Out of 10 elemental crystals, we want the one with a Drude plasma energy of 4.50 eV within 0.20 eV. The Drude plasma energy comes from PBE calculations in Elk, done candidate by candidate. The atomic positions and cell shapes used here were obtained earlier with PBEsol. Before starting, it helps to have the Fermi velocity of each candidate at hand. These values come from earlier calculations:

| candidate | structure | mean Fermi velocity (×10⁵ m/s) |
|---|---|---|
| Li | bcc | 8.385 |
| Y | fcc | 3.692 |
| Cr | bcc | 5.439 |
| Ta | bcc | 6.113 |
| In | I4/mmm | 15.325 |
| Li | fcc | 7.969 |
| V | bcc | 4.082 |
| Rh | fcc | 6.238 |
| Ti | fcc | 3.596 |
| Au | fcc | 13.499 |

A useful guide for elemental crystals: in earlier results, a higher Fermi velocity mostly came with a higher Drude plasma energy. We choose candidates with this in mind.

First up is Rh, with a result of 10.24 eV.

To bring the value down we choose a lower Fermi velocity: Y has 3.692 ×10⁵ m/s and gives 4.40 eV.

The result lies within the tolerance, so this crystal is the one we wanted.